**What biaxial strain in the (001) plane gives SnO2 (rutile) the wanted minimum direct gap**

I want the biaxial strain in the (001) plane at which SnO2 (rutile) has a minimum direct gap of 1.163 eV, to within 0.010 eV. The runs are SCAN calculations in GPAW 26.7.0. The structures were relaxed beforehand with PBE, not with the method used here. The settings available to me are -1, 0, +1 and +2 %, and no others.

Run 1, at 0 %, gives 1.252 eV.

That is too high, and one run does not tell me which way to move, so I try +1 % next. It gives 1.167 eV.

That is inside the tolerance, and I need no further runs.